Looking among crystals of space group P-3m1 for a set volume per atom

One at a time, 12 crystals of space group P-3m1 are calculated with PBE+D3(BJ) in the unnamed plane-wave code until one has a volume per atom of 18.705 Å³, within 0.500 Å³.

The table lists the mean atomic mass of each candidate, which is already known.

| candidate | mean atomic mass (u) |
|---|---|
| Bi2S | 150.01 |
| PtSn2 | 144.17 |
| Ge3Se2S4 | 56.01 |
| VSnSe4 | 80.92 |
| AlB2As3 | 45.56 |
| ZrPtSe2S2 | 84.73 |
| ZrTiSe2S2 | 60.19 |
| PtSeS | 102.04 |
| Bi2Te | 181.85 |
| V2Se3S | 61.81 |
| HfWS4 | 81.76 |
| Bi2Se | 165.64 |

Earlier results for crystals of space group P-3m1 show that those with a higher mean atomic mass mostly have a larger volume per atom. This guides the choice here, though the rule is drawn from crystals of space group P-3m1 only. Starting with AlB2As3, the result is 16.174 Å³. The result falls short. Choosing a higher mean atomic mass leads to V2Se3S (61.81 u), which gives 18.536 Å³. Having found the crystal that meets the target, the search stops after two runs.